How biaxial strain in its plane controls the minimum direct gap of BiSbSe3 (single layer)

The task: find the biaxial strain in its plane at which the minimum direct gap of BiSbSe3 (single layer) comes to 0.918 eV, within 0.020 eV. The runs use PBEsol in VASP. Each run must use one of the listed settings. These are 0, +1, +2 and +4 %.

The search begins at +2 %, with a result of 0.950 eV. Too high, then. With one run, the direction is not yet clear. We try 0 % next and get 1.020 eV. This step made things worse. A run on the other side, at +4 %, gives 0.867 eV. So no available setting works. The neighbours +2 % and +4 % bracket 0.918 eV, but both results fall outside the tolerance. +2 % is closest, with 0.950 eV. A straight line through the two results meets the target at roughly +2.8 %.